Tuning the density of MnSiN2 (Pna2_1) by biaxial strain in the (010) plane

Aim: find the biaxial strain in the (010) plane at which MnSiN2 (Pna2_1) has a density of 4.181 g/cm³ (tolerance 0.004 g/cm³). Method: PET-OMat-S, run in UPET. Possible settings for the runs: -1, -0.5, 0, +0.5 and +1 % only.

Run 1, at 0 %, gives 4.140 g/cm³. As the value is too low and stretching a crystal usually lowers its density, the search moves to -0.5 %. This gives 4.161 g/cm³. The last two runs, joined by a straight line, meet the target at roughly -0.98 %. Using -1 %, the nearest available, gives 4.181 g/cm³. This is close enough to 4.181 g/cm³, so the search ends here, after three runs.